We seek, among 8 crystals that contain potassium, a crystal with a band gap of 1.947 eV to within 0.200 eV. Each candidate is calculated in turn with vdW-DF2, using SIESTA.

As a starting point, the following table lists the formation energy for each candidate, as known from earlier calculations.

```
candidate  structure  formation energy (eV/atom)
K5NaS3         P-62m                     −1.2716
RbKCd2F6       Fm-3m                     −2.7632
RbKMg2F6       Fm-3m                     −3.6796
RbKZn2F6       Fm-3m                     −2.9185
K7LiS4         P-43m                     −1.4156
K5NaSe3        P-62m                     −1.1734
RbKCa2F6       Fm-3m                     −3.8697
K5NaTe3        P-62m                     −1.0319
```

Earlier results for crystals that contain potassium show that those with a higher formation energy mostly have a smaller band gap. This guides the choice among the candidates.

1. The search starts with K5NaTe3, and the result is 0.752 eV.
2. To raise the result, a crystal with a lower formation energy is chosen, namely K5NaS3 at −1.2716 eV/atom, and it yields 1.113 eV.
3. Since the result falls short of the target, we turn to a lower formation energy and take K7LiS4, with −1.4156 eV/atom, which gives 2.033 eV.

This meets the target 1.947 eV within the tolerance, and the search among the crystals concludes after three runs.